This page records a search among 12 crystals of two elements for a density of 4.8 g/cm³ (tolerance 0.5 g/cm³). Calculations were done one by one with RPBE+D3(BJ) in VASP.

The table below lists the mean atomic mass of each candidate, which was already known.

| candidate | mean atomic mass (u) |
|---|---|
| InAs (zinc blende) | 94.87 |
| Ga4S (Pm-3m) | 62.19 |
| MnO2 (P-3m1) | 28.98 |
| CdSe (zinc blende) | 95.69 |
| CdO (rock salt) | 64.20 |
| TaN (rock salt) | 97.48 |
| ScF3 (ReO3 type) | 25.49 |
| PbO2 (fluorite) | 79.73 |
| Nb2N (P-3m1) | 66.61 |
| Hf2N (P-6m2) | 123.66 |
| FeO (rock salt) | 35.92 |
| WC (rock salt) | 97.93 |

Earlier results for crystals of two elements show that those with a higher mean atomic mass mostly have a higher density. I used this to guide the choice. For FeO, the first one I calculated, the density is 6.3 g/cm³. That is too high, so next is a crystal with a lower mean atomic mass: ScF3, with 25.49 u. It gives 2.5 g/cm³. By a straight line through the two latest results, the target lies near a mean atomic mass of 31.80 u. So next is MnO2, at 28.98 u: 4.5 g/cm³. This is the crystal I was looking for, so the search ends here.